## Searching crystals that contain nitrogen for a wanted mean nearest-neighbour distance

I am searching 12 crystals that contain nitrogen for a mean nearest-neighbour distance of 1.7660 Å, within 0.0200 Å, calculating one candidate at a time with vdW-DF-cx in SIESTA 5.4.2.

I list the known mean atomic mass of every candidate here:

```
candidate          mean atomic mass (u)
Ga3P2N (Cmc2_1)                      48
Ti2NbN3 (I4/mmm)                     38
Ge2SiN4 (I-42d)                      33
ZnSiN2 (Pna2_1)                      30
Si3N4 (I-43d)                        20
In6Sb3PN2 (Cm)                       93
HfMo3N4 (C2/m)                       65
WMoN2Cl2 (P-6m2)                     63
AlIn2N3 (P-3m1)                      50
Al2GaInN4 (P-42m)                    37
CaHfN2 (P4/nmm)                      62
Zn2IN (P3m1)                         68
```

Earlier results for crystals that contain nitrogen show that those with a higher mean atomic mass mostly have a larger mean nearest-neighbour distance. I use this to choose the next candidate.

Candidate 1 is Ga3P2N. Result: 2.1208 Å. To bring the value down I chose Si3N4, whose mean atomic mass of 20 u is lower. Its result is 1.7579 Å. Close enough to 1.7660 Å. This is the one.